Searching for a wanted band gap across crystals of three elements

Here we search among 12 crystals of three elements for a band gap of 4.2 eV. A result within 0.2 eV counts as a match. We calculate the candidates one after another with PBEsol in FLEUR. The atomic positions and cell shapes come from an earlier relaxation with HSE06. The table below lists the mean atomic mass of each candidate, which is already known:

```
candidate,structure,mean atomic mass (u)
MgNiO3,R-3,26.20
MgSiO3,Cmcm,20.08
Mg5HgO6,P-6m2,34.84
NaNbO3,P4mm,32.78
AlAgTe2,P3m1,97.51
CdGeP2,I-42d,61.75
Ca2SiO4,I4/mmm,24.61
Sr2SiO4,I4/mmm,38.19
ZrZnO3,I4/mcm,40.92
KTlO,C2/m,86.49
ScAgO2,R-3m,46.21
AlAuTe2,I-42d,119.79
```

Let us use what is already known about crystals of three elements. For these crystals, earlier results show that a higher mean atomic mass mostly comes with a smaller band gap, and this helps us decide which candidate to try.

We start with ScAgO2, whose band gap comes out as 2.1 eV.

Too low, so next comes MgSiO3 with a lower mean atomic mass of 20.08 u, giving 5.1 eV.

From a straight line through the two most recent results, we aim for a mean atomic mass of about 27.92 u. The nearest candidate left is MgNiO3, at 26.20 u, and the calculation gives 1.2 eV.

Joining the last two results with a straight line points to a mean atomic mass near 21.49 u. We choose Ca2SiO4, whose mean atomic mass of 24.61 u is closest, and get 4.3 eV.

Because this result is within the tolerance, this crystal is the one we were looking for.